The aim here is to find the pressure at which PbBiSbTe4 (I-4m2) has a change in volume per atom of -8.20 % to within 0.30 %. We address this with r2SCAN in VASP. Runs are available at 1, 2, 3 and 4 GPa and at no other settings.

At 2 GPa, the starting point, the result is -4.52 %. This is too high. We needed a second point to see which direction helps and chose 3 GPa, which gives -6.43 %. The linear estimate based on the last two runs is about 3.9 GPa. Running at 4 GPa, the nearest setting on offer, gives -8.15 %. This is close enough to -8.20 % to satisfy the tolerance, and the search stops at this point.

The table below lists all of the runs described above, in the order in which they were carried out.

| pressure (GPa) | change in volume (%) |
|---|---|
| 2 | -4.52 |
| 3 | -6.43 |
| 4 | -8.15 |